Calculations with VASP at the PBE+U level were carried out candidate by candidate to find which of 14 crystals of space group Pnma has a formation energy of -1.05 eV/atom within 0.06 eV/atom. The following table collects the volumes per atom of the candidates, which are known from earlier calculations.

| candidate | volume per atom (Å³) |
|---|---|
| FeCoGeO4 | 11.7 |
| SrCoSiO4 | 13.7 |
| MnSnBO4 | 13.2 |
| CaMnCoO4 | 10.8 |
| SrMn2O4 | 11.9 |
| EuZnS2 | 22.9 |
| LiCoCuO2 | 10.5 |
| BaNiBiO4 | 17.4 |
| LiNiAsO4 | 11.0 |
| NdEuMgP3 | 23.6 |
| LiEuBi | 28.8 |
| NaTiMnO4 | 11.3 |
| GdGaPt | 20.3 |
| EuMnS2 | 22.9 |

For crystals of space group Pnma, earlier results indicate that the formation energy is mostly higher where the volume per atom is larger. We use this to guide the choice.

Calculated first, EuMnS2 has a formation energy of -1.59 eV/atom.

With the result below the target, we turned to LiEuBi, whose volume per atom of 28.8 Å³ is larger, and found -0.83 eV/atom.

With the result above the target, we turned to NdEuMgP3, whose volume per atom of 23.6 Å³ is smaller, and found -1.05 eV/atom.

The search therefore ends with this crystal, which is the one that was sought.